The aim is to identify the share of Al replaced by Ga for which the mean nearest-neighbour distance of Al4SbAs3 (Pmm2) equals 2.4857 Å to within 0.0006 Å. This is addressed by calculations with VASP at the PBEsol level. The set of settings for which runs are possible is limited to 0, 25, 50, 75 and 100 %.

A first run at 25 % gives 2.4843 Å. This value is too low. Since a single run does not show in which direction the setting must be changed, a second calculation is performed at 75 %, which gives 2.4762 Å.

The direction of the last step proved wrong. A calculation at 0 %, on the other side, gives 2.4874 Å. No setting was found within the tolerance. The target, 2.4857 Å, falls between the values for the neighbouring settings 0 % and 25 %, of which 25 % comes closest with 2.4843 Å. A straight line between them gives the target at approximately 14 %.